# The net spin moment per atom of crystals of three elements: looking for a target value

The target is a net spin moment per atom of 1.03 μB, within 0.03 μB, among 11 crystals of three elements. Calculations with PBE in VASP 6.6.1 were done for one candidate at a time. For each of the candidates, the mean nearest-neighbour distance is known from previous calculations. These values are given below.

| candidate | mean nearest-neighbour distance (Å) |
|---|---|
| MnAg2Sn (Heusler) | 2.90 |
| Ta2CoMo (Heusler) | 2.73 |
| Fe2PdPt (Pmmm) | 2.69 |
| Nb2Co3Ag (R-3m) | 2.58 |
| Co3Cu5Ru2 (P-6m2) | 2.55 |
| FeCoB2 (Amm2) | 1.97 |
| Ce2SO2 (P-3m1) | 2.49 |
| Co2NiAg (P4/mmm) | 2.57 |
| TiAl2Co (I4/mmm) | 2.63 |
| Co3SnC (Pm-3m) | 2.08 |
| Nb4CrN5 (P-6m2) | 2.20 |

Among crystals of three elements, previous results show that the net spin moment per atom is mostly larger where the mean nearest-neighbour distance is larger, so the choice was guided by the mean nearest-neighbour distance. The calculation for Nb2Co3Ag, the first candidate, gives 0.79 μB. The result falls short of the target, so Ta2CoMo was chosen for its larger mean nearest-neighbour distance (2.73 Å). It gives 0.24 μB. This is further from the target than before, despite the mean nearest-neighbour distance of Ta2CoMo, so the mean nearest-neighbour distance alone cannot guide the search. I carried on nonetheless. Since the result is too low, I moved to MnAg2Sn, whose mean nearest-neighbour distance is larger at 2.90 Å, and this gives 1.05 μB. This is close enough to 1.03 μB to meet the tolerance, so this crystal is the one that was wanted.